The pressure at which Si5Ge (I-4m2) has the wanted minimum optical phonon frequency

Which pressure puts the minimum optical phonon frequency of Si5Ge (I-4m2) at 97.49 cm⁻¹, within 0.40 cm⁻¹? Calculations with PET-OMAD-S in UPET settle it. Runs are only available at 0, 1, 2 and 4 GPa.

The first run, at 0 GPa, gives 105.70 cm⁻¹. The value from the first run, at the edge of the available settings, is too high. That leaves one direction only, and 1 GPa gives 103.78 cm⁻¹. The last two runs, joined by a straight line, put the target near 4.3 GPa. The closest available, 4 GPa, gives 97.56 cm⁻¹. This is within the tolerance, and the search is done.